### Finding the pressure at which ZrOs2 (P6_3/mmc) reaches a target density

The question: at which pressure does the density of ZrOs2 (P6_3/mmc) reach 15.838 g/cm³, within 0.010 g/cm³? We answer it with r2SCAN calculations in VASP 6.6.1. The setting is limited to a fixed set. It can take 0, 1.5, 3 and 4.5 GPa, and nothing in between.

First run: 3 GPa. Result: 15.754 g/cm³. The value so far is too low. Since pressure raises the density, the next setting is 4.5 GPa. It gives 15.833 g/cm³. Close enough. The search stops after two runs.